Candidates from crystals of space group I4/mmm for a given density

Target: a density of 11.7 g/cm³, within 0.4 g/cm³, for one of 16 crystals of space group I4/mmm. Calculations are done one at a time with optB86b-vdW in VASP.

Already available for all candidates is the mean atomic mass:

\begin{tabular}{lr}
\hline
candidate & mean atomic mass (u) \\
\hline
Si2Sn & 58.29 \\
Hf2Cu & 140.18 \\
Pt2Si & 139.41 \\
BaAg2As2 & 100.58 \\
Hf2Ti3C2N3 & 56.66 \\
ZrW2N3 & 83.49 \\
ScCu2 & 57.35 \\
Y2Sc3N5 & 38.27 \\
ReGe2 & 110.49 \\
Pt3Re & 192.86 \\
AgPd3 & 106.78 \\
BaRu2As2 & 97.86 \\
ScAg2 & 86.90 \\
ZrAl3 & 43.04 \\
WSi2 & 80.00 \\
ScAu2 & 146.30 \\
\hline
\end{tabular}

Guide for the choice: in earlier results for crystals of space group I4/mmm, mean atomic mass and density mostly rise together. For Hf2Cu, taken first, the density is 12.7 g/cm³. Since the value is too high, a crystal with a lower mean atomic mass is chosen next. This is Pt2Si, with 139.41 u, and it gives 14.8 g/cm³. The result for Pt2Si moved away from the target, against the rule of thumb. So the mean atomic mass is not all that counts. Since the value is too high, a crystal with a lower mean atomic mass is chosen next. This is AgPd3, with 106.78 u, and it gives 11.5 g/cm³. It meets the target of 11.7 g/cm³. This is the crystal sought.